I looked for the pressure at which the lattice parameter c of TiPtSe4 (P2/m) comes to 6.06 Å, within 0.01 Å, using r2SCAN+D3(BJ) in GPAW. Settings other than 0, 2, 4 and 8 GPa cannot be run.

The first run, at 0 GPa, gives 6.11 Å. The value so far is too high. Since pressure usually shortens the lattice parameters, the next run was 4 GPa, which gave 6.02 Å.

A linear estimate through the last two runs gives about 2.2 GPa. 2 GPa is the nearest setting there, with 6.06 Å. This meets the target of 6.06 Å within the tolerance, and the search stops after three runs.